Question: what pressure gives ZrMoS4 (Cmmm) a lattice parameter b of 8.53 Å, within 0.01 Å? Runs at several settings with PBEsol in VASP answer it. Only the following settings can be run: 0, 1, 2 and 3 GPa.

We start at 0 GPa and obtain 8.56 Å.

So far the result is too high. From physics we know that pressure usually shortens the lattice parameters. Following that, the next run is at 1 GPa, which gives 8.53 Å.

Since this lies within the tolerance, the setting is accepted and the search ends.